## Tuning the band gap of GeSn3O4 (C2/m) by strain along [001] under uniaxial stress

The task is to find the strain along [001] under uniaxial stress at which the band gap of GeSn3O4 (C2/m) reaches 0.263 eV, within 0.010 eV. This is determined by calculations with rev-vdW-DF2 in VASP. Settings other than -1.5, 0, +1.5 and +3 % cannot be run.

At 0 %, the calculated value is 0.319 eV. The value is too high, and the direction of change is not yet known, so a second run is made at +1.5 %, giving 0.395 eV. The linear estimate is −1.1 %. The next run is therefore at −1.5 %, and it gives 0.261 eV. The result is within the tolerance, so no further runs are needed. Total: three runs.